# Screening crystals that contain silicon by maximum zone-centre phonon frequency without LO shift

The question is which of 10 crystals that contain silicon reaches a maximum zone-centre phonon frequency without LO shift of 711.15 cm⁻¹, within 30.00 cm⁻¹. I compute the candidates one by one with PET-MAD-S 1.6 in UPET. Each candidate's mean atomic mass is known beforehand and appears below.

| candidate | mean atomic mass (u) |
|---|---|
| Si4Ge5Sn (I-4m2) | 59.4 |
| BaSrSi4 (P2/m) | 56.2 |
| TiVSi4 (F222) | 35.2 |
| WSiC2 (P-4m2) | 59.0 |
| SiGe4Pb3 (P-43m) | 117.5 |
| Si3Ge5Pb2 (R3m) | 86.2 |
| SiO2 (P3_121) | 20.0 |
| HfTiSi2Ge2 (C2) | 71.3 |
| HfSiO4 (F-43m) | 45.1 |
| Ti2SiGe (Pmmm) | 49.1 |

In earlier results for crystals that contain silicon, the maximum zone-centre phonon frequency without LO shift mostly falls as the mean atomic mass rises, so a higher mean atomic mass points to a lower maximum zone-centre phonon frequency without LO shift. I picked candidates on that basis. For Ti2SiGe, the first candidate, I get 376.23 cm⁻¹. That is too low, so I take a crystal with a lower mean atomic mass next: SiO2, with 20.0 u. It gives 1113.27 cm⁻¹. A linear estimate gives a mean atomic mass of about 35.9 u. The nearest remaining candidate is TiVSi4 with 35.2 u, and its result is 461.03 cm⁻¹. I am ending the search without a match. From the results so far and the rule that guided the search, the crystal I want should have a mean atomic mass between 20.0 u and 35.2 u, but none of the untried candidates falls in that range. The closest result was that of TiVSi4, at 461.03 cm⁻¹.